**The lattice parameter a of crystals with the half-Heusler structure and the search for a given value**

Among 15 crystals with the half-Heusler structure, I looked for one with a lattice parameter a of 5.95 Å, within 0.04 Å, calculating the lattice parameter a with LDA in ABINIT for one candidate at a time.

Each candidate's mean atomic mass, known in advance, is given below:

```
candidate  mean atomic mass (u)
TaGaPt                      149
LiInGe                       65
MgAgAs                       69
CaAuAs                      104
YPdBi                       135
LiCdP                        50
TaInPt                      164
ZrCoAs                       75
CaAuBi                      149
LiCdBi                      109
CaAuSb                      120
ZnAgSb                       98
CaAuP                        89
LiAgS                        49
MgPdBi                      113
```

To choose the next candidate, I relied on earlier results for crystals with the half-Heusler structure: those with a higher mean atomic mass mostly show a larger lattice parameter a.

For CaAuAs, the first candidate, the result was 6.41 Å. That is too high, so I took a crystal with a lower mean atomic mass next: LiCdP, with a mean atomic mass of 50 u. It gave 5.96 Å. The search can stop here, as this crystal matches the target value, 5.95 Å.